We sought the biaxial strain in the (111) plane at which the volume per atom of InSb (zinc blende) reaches 36.77 Å³ to within 0.10 Å³, using PBE calculations in VASP 6.6.1. Runs are available at -2, -1, 0, +1 and +2 % and at no other settings.

At -2 %, the initial run gave a value of 35.49 Å³.

The next setting, -1 %, was selected on physical grounds: the value so far was too low, and stretching a crystal usually gives it more volume. This run gave 36.01 Å³.

A straight line through the last two points reaches the target at about +0.5 %. The nearest available setting is 0 %, which gave 36.53 Å³.

As the shift was in the right sense but too small, the search continued to +2 %, where the value was 37.58 Å³.

With the target bracketed by the runs at 0 % and +2 %, the next point was taken at +1 %, giving 37.04 Å³.

No setting met the tolerance. The target of 36.77 Å³ lies between the results for 0 % and +1 %, which are neighbouring settings, but neither result is close enough. The nearer of the two is 0 %, with 36.53 Å³, and linear interpolation between them places the target at about +0.5 %.